**Searching among crystals of space group P3m1 for a given volume per atom**

Calculations with LDA in CP2K are used to search 13 crystals of space group P3m1 for one whose volume per atom comes to 11.36 Å³, allowing a deviation of 0.60 Å³, with one candidate calculated at a time.

The table below lists the candidates together with their mean atomic mass, which is already known.

```json
[
  {"candidate": "Ga2SeS", "mean atomic mass (u)": 62.62},
  {"candidate": "SiGe5Sn2", "mean atomic mass (u)": 78.58},
  {"candidate": "Sc3Ga2InN6", "mean atomic mass (u)": 39.43},
  {"candidate": "Sc2TeSe", "mean atomic mass (u)": 74.12},
  {"candidate": "MoSiC2", "mean atomic mass (u)": 37.01},
  {"candidate": "Si4Ge2SnC3", "mean atomic mass (u)": 41.23},
  {"candidate": "AlSb2As3", "mean atomic mass (u)": 82.54},
  {"candidate": "AlInAsP", "mean atomic mass (u)": 61.92},
  {"candidate": "ScAlBN3", "mean atomic mass (u)": 20.79},
  {"candidate": "Cd4SeS3", "mean atomic mass (u)": 78.10},
  {"candidate": "Ga3InAs4", "mean atomic mass (u)": 77.96},
  {"candidate": "Al6In2Te2Se3S3", "mean atomic mass (u)": 61.24},
  {"candidate": "CaCd2BiAs", "mean atomic mass (u)": 109.76}
]
```

The choice of candidates is guided by earlier results for crystals of space group P3m1, in which the volume per atom is mostly larger where the mean atomic mass is higher.

The first crystal calculated is Sc3Ga2InN6, which gives 13.15 Å³. The result lies above the target, so the next candidate should have a lower mean atomic mass. This is MoSiC2, whose mean atomic mass is 37.01 u, and it yields 11.25 Å³. With this result, the crystal in question is identified as the one that was sought, after two runs in total.